## Finding a crystal with the required minimum direct gap among crystals of three elements

We seek, among 8 crystals of three elements, one with a minimum direct gap of 4.4 eV (tolerance 0.1 eV). Candidates are calculated one by one with LDA in VASP 6.6.1. Structural relaxation had been carried out beforehand with r2SCAN. The mean atomic mass, already known for each candidate, is listed below.

```
candidate  structure  mean atomic mass (u)
ZrHf3O8        I-42m                    63
Li2GeF6         P321                    22
SnPbF4        C222_1                    67
Si3GeO8         P2/m                    24
ScInO3           R32                    42
RbInTe2       I4/mcm                   114
MgCdSe2         R-3m                    74
LaCuO2      P6_3/mmc                    59
```

For crystals of three elements, earlier results show the minimum direct gap is mostly smaller where the mean atomic mass is higher. That points the way.

The calculation for Li2GeF6, taken first, gives 6.4 eV.

Too high. We therefore take ZrHf3O8, whose mean atomic mass is higher (63 u), and obtain 4.4 eV.

That matches the target within the tolerance, and the search is complete after two runs.